The task is to find a share of Au replaced by In for BeAu (P2_13). At that share of Au replaced by In, the lattice parameter a should be 4.6781 Å, within 0.0040 Å. Calculations with PBEsol in VASP answer this. The settings at which a calculation may be performed are restricted to 0, 6.25, 12.5 and 25 %.

The first run is at 0 %. It gives 4.6577 Å. The first value was too low. It came from a setting at the end of the range. Every other setting lies on the same side. We try 12.5 % and get 4.7017 Å. The last two runs give a straight line. That line hits the target at roughly 5.8 %. So the next run is at 6.25 %. It yields 4.6778 Å. The target is met within the tolerance. That ends the search after three runs.